# Finding a target electron affinity among sheets that contain bromine

We search 8 sheets that contain bromine for one whose electron affinity equals 4.8 eV within 0.1 eV. Each candidate requires a calculation with PBE+D3(BJ), carried out in GPAW.

Values of the mean nearest-neighbour distance from earlier calculations are available for all candidates and are listed below.

```
candidate	form	mean nearest-neighbour distance (Å)
TiIrBr6	single layer	2.52
MgBr2	single layer	2.68
MgGeBr6	2 layers	2.53
MgZnBr4	2 layers	2.64
TiBrN	single layer	2.20
MgCdBr2Cl2	single layer	2.60
In2PBr	2 layers	2.66
Bi4BrCl3O4	single layer	2.58
```

Since earlier results for sheets that contain bromine show that a larger mean nearest-neighbour distance mostly comes with a smaller electron affinity, the candidates are chosen with this in mind.

Starting with MgZnBr4, the electron affinity is found to be 3.6 eV. The result falls short of the target. The next candidate therefore has a smaller mean nearest-neighbour distance: TiIrBr6 (2.52 Å), which gives 4.7 eV. The result falls within the tolerance, and the search among the crystals stops here after two runs.